### The strain along [010] under uniaxial stress at which Ge3PbO8 (C2/m) attains a chosen uniaxial stress

Here the question is at which strain along [010] under uniaxial stress the uniaxial stress of Ge3PbO8 (C2/m) comes to 5.146 GPa (within 0.500 GPa). Calculations with PBEsol in VASP provide the answer. Runs are available at -1.6, -0.8, +0.8 and +1.6 % and at no other settings.

At +0.8 %, the starting point, the result is 2.479 GPa.
The value so far is too low. Since more stretching needs more tensile stress, the next run moved to +1.6 %, which gave 4.803 GPa.
The result falls within the tolerance, so this setting is the one we keep.